**Setting the mean nearest-neighbour distance of AlGaO3 (R-3) by variation of share of Al replaced by In**

The aim was to find the share of Al replaced by In at which the mean nearest-neighbour distance of AlGaO3 (R-3) reached 1.90 Å, within 0.01 Å. This was determined by calculations with PBE in Quantum ESPRESSO 7.5. The calculations were restricted to 0, 25, 50, 75 and 100 %, and no other settings were available.

The search began at 75 %, where the result was 1.98 Å. The result exceeded the target. With only one run, the direction of change was not yet known, so a further run was made at 50 %, which gave 1.95 Å. Drawing a straight line through the two most recent results gave an estimate of about 8 %. At 0 %, the nearest setting available, the value was 1.90 Å. This value satisfied the tolerance set for the target, and the search finished after three runs in total.